### Locating, among crystals that contain sulfur, a crystal of given band gap

The question here is which of 13 crystals that contain sulfur has a band gap of 6.319 eV, to within 0.300 eV. I calculated the band gap of the candidates one after another with mBJ, using VASP 6.6.1. All calculations start from structures that I relaxed previously with PBEsol.

The table below gives the known mean atomic mass of every candidate.

<table>
<tr><th>candidate</th><th>structure</th><th>mean atomic mass (u)</th></tr>
<tr><td>CdHg2S3</td><td>Imm2</td><td>102</td></tr>
<tr><td>Hg4TeSeS2</td><td>Pm</td><td>134</td></tr>
<tr><td>Li4H4SeSO10</td><td>P1</td><td>15</td></tr>
<tr><td>Zn2CdS3</td><td>P3m1</td><td>57</td></tr>
<tr><td>GeSnSeS3</td><td>P1</td><td>61</td></tr>
<tr><td>Zn3CdS4</td><td>P3m1</td><td>55</td></tr>
<tr><td>In2Cu2SeS3</td><td>C2</td><td>66</td></tr>
<tr><td>GaInCu2S4</td><td>I-4</td><td>55</td></tr>
<tr><td>CdS</td><td>zinc blende</td><td>72</td></tr>
<tr><td>Cs2H2SeSO8</td><td>Pc</td><td>36</td></tr>
<tr><td>AlIn3S4</td><td>I-42m</td><td>62</td></tr>
<tr><td>CaZn2SeS2</td><td>P3m1</td><td>52</td></tr>
<tr><td>CsHSO4</td><td>P2_1/c</td><td>33</td></tr>
</table>

Earlier results for crystals that contain sulfur show that those with a higher mean atomic mass mostly have a smaller band gap. I used this trend to guide the choice of candidates. My first calculation was for Li4H4SeSO10, giving 6.925 eV. This is too high, so I turned to a crystal with a higher mean atomic mass: CsHSO4, whose mean atomic mass is 33 u. It gave 8.780 eV. With CsHSO4, the value went the wrong way, despite the rule of thumb. I conclude that the mean atomic mass is not all that counts, and I continued with the remaining candidates. Since the result is above the target, the next candidate was GeSnSeS3, with a higher mean atomic mass of 61 u. This gave 2.545 eV. The value falls short of the target. I therefore chose a candidate with a lower mean atomic mass, namely Cs2H2SeSO8 (36 u), and obtained 6.286 eV. The crystal thus meets the criterion, and the search was complete after four runs.